Which biaxial strain in the (0001) plane gives Si5SnC6 (P3m1) the wanted effective electron mass

We searched for the biaxial strain in the (0001) plane that gave Si5SnC6 (P3m1) an effective electron mass of 0.500 mₑ, within 0.009 mₑ. The calculations used PBE in VASP 6.6.1. Runs were possible only at -2.4, -1.2, 0, +1.2 and +2.4 %.

At 0 %, the first run gave 0.464 mₑ.

The value lay below the target. One run could not tell us which way to move. At +2.4 %, we got 0.397 mₑ.

We drew a straight line through the last two results. It hit the target near -1.3 %. We ran the closest setting, -1.2 %, and got 0.495 mₑ.

The target was 0.500 mₑ, and this result fell within the tolerance. The search ended.